We search 10 crystals of space group P3m1 that contain sulfur for a band gap of 1.032 eV, within 0.080 eV. Each candidate needs its own calculation. These use PBEsol in the unnamed plane-wave code.

We start from known values. The table shows the formation energy of each candidate, taken from earlier calculations.

```
candidate   formation energy (eV/atom)
AlAuS2                          −0.600
TaMoCS                          −0.477
Pb2SeS                          −0.420
Mg2ZnCdS4                       −1.063
MgCdS2                          −1.034
MgCd3Se2S2                      −0.788
Zn5CdSe2S4                      −0.730
InAgS2                          −0.348
MgHgS2                          −0.803
MgZnS2                          −1.108
```

The choice is guided by earlier results for crystals of space group P3m1 that contain sulfur. In those, the formation energy and the band gap mostly move in opposite directions. A higher formation energy therefore points to a smaller band gap.

1. The first candidate is InAgS2. Its band gap comes out as 0.000 eV.
2. This is too low. So we pick a crystal with a lower formation energy: Zn5CdSe2S4, with −0.730 eV/atom. It gives 1.338 eV.
3. The last two results give a linear estimate. The target should lie at a formation energy of about −0.643 eV/atom. Among those left, AlAuS2 is closest at −0.600 eV/atom. It yields 1.058 eV.

The value agrees with 1.032 eV within the tolerance. So this crystal is the one we wanted.